# Screening films with (010) faces that contain selenium for a target surface energy

Among 14 films with (010) faces that contain selenium, one with a surface energy of 0.29 J/m², within 0.03 J/m², is sought. Each candidate gets its own PET-MAD-S 1.6 calculation in UPET. The candidates, with mean nearest-neighbour distance as known from earlier calculations:

| candidate | crystal structure | film | mean nearest-neighbour distance (Å) |
|---|---|---|---|
| Cs2Rb2Se3S3(010) | Cm | 15.9 Å | 2.705 |
| Sc2Ge2Te3Se2(010) | Cm | 8.5 Å | 2.689 |
| CuSbSe2(010) | Pnma | 10.1 Å | 2.414 |
| Nb2Se3(010) | P2_1/m | 5.2 Å | 2.530 |
| Cu2SiSeS2(010) | Imm2 | 11.0 Å | 2.182 |
| Pb3TeSe2(010) | P2_1/m | 8.8 Å | 2.892 |
| Ge2SnTe2Se(010) | P3m1 | 4.2 Å | 2.725 |
| Mg3Zn3Se5S(010) | Cm | 18.5 Å | 2.437 |
| Ag2SnTe2Se(010) | Cmc2_1 | 13.4 Å | 2.673 |
| Hg3SeS2(010) | Cm | 12.6 Å | 2.530 |
| IrSnSe(010) | P2_1/c | 9.5 Å | 2.482 |
| AlAgSeS(010) | Cc | 4.2 Å | 2.328 |
| Zn4CdTeSe4(010) | Imm2 | 4.1 Å | 2.419 |
| Pt2TeSe2S(010) | Cm | 5.7 Å | 2.405 |

Guide for the choice: in earlier results for films with (010) faces that contain selenium, mean nearest-neighbour distance and surface energy mostly move in opposite directions, a larger mean nearest-neighbour distance with a lower surface energy. A first calculation for Zn4CdTeSe4(010) gives 0.33 J/m². The value lies above the target. A larger mean nearest-neighbour distance is called for, and IrSnSe(010), at 2.482 Å, gives 1.07 J/m². Contrary to the rule of thumb, IrSnSe(010) moved away from the target, so the mean nearest-neighbour distance is not all that matters. The search continues. Since the value is too high, Pb3TeSe2(010) is tried next for its larger mean nearest-neighbour distance of 2.892 Å. It gives 0.27 J/m². This is the crystal sought, and the search ends.